### A search among films that contain lanthanum for a given ionisation energy

The aim is to identify, among 8 films that contain lanthanum, one with an ionisation energy of 5.138 eV within 0.060 eV. The candidates are calculated one after the other with PBEsol in SIESTA. Relaxation of the crystal structures had been carried out with PBE before the present calculations were made.

The band gap of each candidate is known from earlier calculations and is listed in the table below.

| candidate | crystal structure | film | band gap (eV) |
|---|---|---|---|
| Ba2LaNbO6(010) | C2/m | 6.1 Å | 2.727 |
| SrLaI4(001) | C2/c | 12.4 Å | 0.388 |
| LaYSb2(11-20) | R-3m | 4.5 Å | 0.629 |
| La4Se3N2(100) | Pnnm | 14.4 Å | 0.696 |
| LaSbTe(100) | P4/nmm | 8.8 Å | 0.180 |
| KLaHf2O6(100) | Imm2 | 5.9 Å | 3.596 |
| LaAgSO(100) | P4/nmm | 4.1 Å | 1.580 |
| Ba2LaTaO6(010) | C2/m | 12.3 Å | 2.767 |

In earlier results for films that contain lanthanum, the ionisation energy mostly rises with the band gap, a larger band gap going with a higher ionisation energy. This trend guides the selection.

The search begins with Ba2LaNbO6(010), and its ionisation energy is found to be 4.329 eV. The value is too low. The next candidate is therefore KLaHf2O6(100), whose band gap is larger, at 3.596 eV, and for which 5.160 eV is obtained. This crystal meets the target of 5.138 eV within the tolerance and is thus the one that was sought. The search required two runs.